## AlN (wurtzite): lattice parameter c against share of Al replaced by In

The lattice parameter c of AlN (wurtzite) should come to 5.742 Å, within 0.040 Å. Runs with PBEsol in VASP 6.6.1 search for the share of Al replaced by In that gives it. Runs are possible only at 0, 25, 50, 75 and 100 %.

The first run, at 75 %, gives 5.552 Å. The result is too low. To find the direction, a second run is made at 50 %, which gives 5.376 Å. That step went the wrong way, so the next run is at 100 %: 5.716 Å. This meets the target of 5.742 Å within tolerance, and no further runs are needed.